# Finding a match for a specified volume per atom among crystals that contain thallium

The goal was to identify which of 12 crystals that contain thallium has a volume per atom of 26.87 Å³ to within 0.70 Å³. For this purpose, the volume per atom was calculated with r2SCAN in VASP 6.6.1, one candidate after another.

As a guide to the search, the table below lists the mean atomic mass of each candidate, which is already known.

| candidate | structure | mean atomic mass (u) |
|---|---|---|
| ZrTl | P4/nmm | 148 |
| Tl2MoCl6 | Fm-3m | 80 |
| Tl3SiF7 | P4/mbm | 70 |
| TlSbF8 | Amm2 | 48 |
| TlSe | rock salt | 142 |
| TlAuTe2 | I-4m2 | 164 |
| TlCu2Te2 | I4/mmm | 117 |
| Mg2AlTl | F-43m | 70 |
| TlBS3 | P2_1/c | 62 |
| ScTlSe2 | I4/mcm | 102 |
| TlBiSe2 | I4/mcm | 143 |
| NaTlO2 | R-3m | 65 |

For crystals that contain thallium, a higher mean atomic mass has mostly been found alongside a larger volume per atom in earlier results, which informed the order in which candidates were examined.

We began with TlCu2Te2, for which the calculation yields 25.02 Å³. The value falls short of the target, and we therefore selected TlSe, whose mean atomic mass of 142 u is higher. Its calculation gives 27.19 Å³. Its value matches the target of 26.87 Å³ within the tolerance, so this is the crystal that was sought.